For AlGaO3 (R-3), the minimum direct gap should be 6.07 eV, within 0.03 eV. Which biaxial strain in the (0001) plane gives this? mBJ calculations in VASP 6.6.1 are used to find out. The crystal structures were relaxed beforehand with a different method, PBE. The choice of setting is limited to -1.6, -0.8, 0, +0.8 and +1.6 %.

First run: -0.8 %. Result: 5.98 eV. This is below the target. With only one run, the direction is unclear. So we also run at -1.6 %. The result is 6.08 eV. This meets the target. At -1.6 % the value is 6.08 eV.